To find which of 11 crystals with the rock-salt structure reaches a bulk modulus of 84.1 GPa within 3.0 GPa, candidates are calculated in turn with r2SCAN+D3(BJ) in VASP 6.6.1.

For each candidate, the volume per atom has been computed before. The following table lists these values.

| candidate | volume per atom (Å³) |
|---|---|
| InTe | 29.62 |
| CdSe | 22.62 |
| SrS | 27.19 |
| CaO | 13.72 |
| SnAs | 23.26 |
| SrSe | 30.37 |
| SrO | 17.07 |
| MgO | 9.09 |
| SnSb | 28.31 |
| SrTe | 37.06 |
| CuTe | 19.88 |

Previous work on crystals with the rock-salt structure indicates that a larger volume per atom usually accompanies a lower bulk modulus. This relation helps decide which candidate to try next.

The first calculation, for SnSb, yields a bulk modulus of 62.1 GPa. Since the last result is too low, CdSe is chosen next for its smaller volume per atom of 22.62 Å³. The calculation gives 74.5 GPa. A straight line through the last two results puts the target at a volume per atom of about 18.21 Å³. Of the crystals left, SrO comes nearest (17.07 Å³), and it gives 96.4 GPa. A straight line through the last two results puts the target at a volume per atom of about 20.19 Å³. Of the candidates left, CuTe (19.88 Å³) comes nearest, and it gave 85.0 GPa. The value of 85.0 GPa for CuTe satisfies the target of 84.1 GPa, and the search is complete after four runs.